The strain along [001] under uniaxial stress that gives ScGeSbTe4 (I-4m2) a chosen density

The density of ScGeSbTe4 (I-4m2) should come to 5.698 g/cm³, within 0.005 g/cm³. The strain along [001] under uniaxial stress that achieves this is sought with MACE-MPA-0 in MACE. Runs are possible only at -0.75, 0, +0.75 and +1.5 %.

Starting at 0 % yields 5.726 g/cm³. So far the result is too high, and stretching a crystal usually lowers its density. That points to +1.5 %, which gives 5.665 g/cm³. Drawing a straight line through the last two results puts the target at about +0.69 %. The run at +0.75 %, the nearest setting, gives 5.695 g/cm³. Here the search ends, since the result is within the tolerance.